In this example, the question is which of 10 crystals with the Heusler structure has a minimum optical phonon frequency of 233.93 cm⁻¹, within 5.00 cm⁻¹. We calculate the minimum optical phonon frequency for one candidate at a time, using PBE in the unnamed plane-wave code.

Since the volume per atom of each candidate was calculated earlier, we can list it right away:

<table>
<tr><th>candidate</th><th>volume per atom (Å³)</th></tr>
<tr><td>Ni2AgSn</td><td>14.85</td></tr>
<tr><td>MnInNi2</td><td>13.91</td></tr>
<tr><td>Ta2GaMo</td><td>16.80</td></tr>
<tr><td>Zn2RhRu</td><td>13.82</td></tr>
<tr><td>MnPd2Ge</td><td>15.05</td></tr>
<tr><td>FeCo2Si</td><td>11.12</td></tr>
<tr><td>TiRe2Mo</td><td>15.25</td></tr>
<tr><td>TiCr2Mo</td><td>13.71</td></tr>
<tr><td>TiAl2Co</td><td>13.93</td></tr>
<tr><td>TiCo2Mo</td><td>13.49</td></tr>
</table>

What do earlier results for crystals with the Heusler structure tell us? Mostly, a larger volume per atom goes together with a lower minimum optical phonon frequency, and we will let this guide the choice.

As a first try, TiAl2Co gives 137.04 cm⁻¹. Because the result is too low, we choose FeCo2Si, whose volume per atom of 11.12 Å³ is smaller. Its result is 235.43 cm⁻¹. Here we have found the crystal we wanted, after two runs.